Tuning the mean nearest-neighbour distance of ZrVP (Pnma) by thickness of a film with (001) faces

I searched for the thickness of a film with (001) faces that gave ZrVP (Pnma) a mean nearest-neighbour distance of 2.5094 Å within 0.0007 Å, calculating each setting with PET-MAD-S 1.6 in UPET. The calculations could only be run at 3.9, 7.8, 11.7 and 15.6 Å.

I started at 3.9 Å, which gave 2.4851 Å. The result from the first run, made at an end setting, was too low. Because no setting existed past that end, the search could only continue in one direction, and 11.7 Å gave 2.5072 Å. The step was in the right direction but too small. Going further to 15.6 Å gave 2.5089 Å. That was within the tolerance of the target, so the search stopped there.